Among 8 films with (11-20) faces that contain selenium, the aim is to find one whose work function is 4.7 eV, within 0.1 eV. Each candidate is calculated in turn with PBE using the unnamed code. The candidates and their mean nearest-neighbour distance, as found in earlier calculations, are as follows.

```
candidate          crystal structure                    film  mean nearest-neighbour distance (Å)
FeCuSeO(11-20)                  P3m1                   7.0 Å                                2.039
ScSb3Te2Se(11-20)                R3m                  10.4 Å                                2.784
Cu2TeSe(11-20)                 P-6m2                   6.1 Å                                2.429
ZnNiSe2(11-20)                  R-3m                   5.4 Å                                2.456
Sn2SeS(11-20)                   R-3m                  10.5 Å                                2.803
MnNiTeSe(11-20)                 P3m1                   5.8 Å                                2.435
PtTeSe(11-20)                   P3m1                   7.8 Å                                2.536
CrNiTeSe(11-20)                    –  8 Å, Se at the surface                                2.513
```

The choice is guided by a trend seen in earlier results for films with (11-20) faces that contain selenium: those with a larger mean nearest-neighbour distance mostly show a smaller work function.

Starting with ScSb3Te2Se(11-20), the work function comes out at 4.1 eV. Since the value is too low, the search turns to a smaller mean nearest-neighbour distance, choosing MnNiTeSe(11-20) (2.435 Å). It gives 4.9 eV. A straight line through the last two results puts the target at a mean nearest-neighbour distance of about 2.522 Å. Among the crystals left, CrNiTeSe(11-20) comes nearest, at 2.513 Å, and gives 4.8 eV. That matches the target of 4.7 eV, and the search stops with this crystal.